### TiFeTe4 (P2/m): density against biaxial strain in the (100) plane

For TiFeTe4 (P2/m), the density should be 6.466 g/cm³, within 0.010 g/cm³. Which biaxial strain in the (100) plane gives this? rVV10 calculations in the unnamed plane-wave code are used to find out. The choice of setting is limited to -3, -2, -1 and 0 %.

Start at −2 %. The result is 6.529 g/cm³. The current value is too high. Physics tells us that stretching a crystal usually lowers its density. This points to 0 %, which gives 6.434 g/cm³. From the last two runs, a straight line puts the target at about −0.7 %. The nearest setting is −1 %. There we get 6.488 g/cm³. The results for −1 % and 0 % bracket 6.466 g/cm³. Both miss the tolerance. We report −1 % as the closest, with 6.488 g/cm³. A straight line through the two results gives about −0.6 % for the target.

The table below lists all runs in the order in which they were made.

| strain (%) | density (g/cm³) |
|---|---|
| −2 | 6.529 |
| 0 | 6.434 |
| −1 | 6.488 |